We search 10 films that contain tellurium for one with an ionisation energy of 4.763 eV, give or take 0.030 eV, running HSE06@PBE in GPAW 26.7.0 for one candidate at a time. The structures come from an earlier relaxation with PBEsol, a different method from the one used here.

The band gaps of the candidates come from earlier calculations and are listed below.

```
candidate	crystal structure	film	band gap (eV)
Cd3TeSe2(10-10)	–	11 Å, Te at the surface	1.464
ZnCd2Te2Se(11-20)	P3m1	8.8 Å	2.158
ZnCdTeSe(11-20)	P3m1	6.4 Å	2.671
BiSb3Te4Se2(010)	Cm	4.2 Å	1.919
Ge2SnTe2Se(11-20)	P3m1	8.4 Å	0.859
ZnGa2TeS3(101)	–	9 Å, Te at the surface	2.407
YAgTe2(100)	P-42_1m	3.5 Å	1.830
Cd3TeSeS(010)	Cm	6.5 Å	2.366
ZnCd3HgTe5(010)	Cm	4.5 Å	2.569
ZnCdTe2(110)	I-42d	11.1 Å	2.249
```

Among films that contain tellurium, a larger band gap mostly goes with a higher ionisation energy, according to earlier results. The search uses this to pick candidates.

The calculation for ZnGa2TeS3(101), our first pick, gives 5.981 eV. Since the value is too high, we try Ge2SnTe2Se(11-20), which has a smaller band gap (0.859 eV). Result: 4.743 eV. This is the crystal we want, and the search ends.